For Ge2Sb2Te3Se2 (Cm), find the biaxial strain in the (100) plane that gives a mean nearest-neighbour distance of 2.7297 Å, within 0.0010 Å. Method PBEsol, program GPAW. Choice of setting is restricted to -1.5, -0.75, 0, +0.75 and +1.5 %.

Start at -0.75 %, giving 2.7386 Å. So far the value is too high. It is known that stretching a crystal usually moves its atoms apart, so the next run uses -1.5 % and gives 2.7290 Å. Done: -1.5 % gives 2.7290 Å, close enough to 2.7297 Å, in two runs. By interpolation between runs, 2.7297 Å itself lies at about -1.445 %.